At which strain along [1-100] under uniaxial stress does the volume per atom of K2BrClO6 (R3m) reach 16.96 Å³, to within 0.01 Å³? Calculations with PBEsol in the unnamed code are used to find out. A run may be requested at 0, +1.2, +2.4 and +3.6 %, but not at any other setting.

The first run, at 0 %, gives 16.77 Å³. As things stand the result is too low. We know that stretching a crystal usually gives it more volume, and this points towards +1.2 %. That setting gives 16.83 Å³.

Drawing a straight line through the last two results, we expect the target at about +3.8 %. The nearest setting we can use is +3.6 %. It gives 16.96 Å³. That is close enough to the target to count, and the search ends here.